## Volume per atom of Ba2NbFeO6 (P4/mmm) as a function of biaxial strain in the (110) plane

This search looks for the biaxial strain in the (110) plane that gives Ba2NbFeO6 (P4/mmm) a volume per atom of 13.16 Å³, with a tolerance of 0.03 Å³. All runs use PBEsol in VASP. Runs are available only at -1.6, -0.8, 0, +0.8 and +1.6 %.

A first calculation at -0.8 % yields 13.02 Å³. It is known that stretching a crystal usually gives it more volume. The value so far being too low, 0 % was chosen next and gave 13.17 Å³. This lies within the tolerance of the target, so the search ends.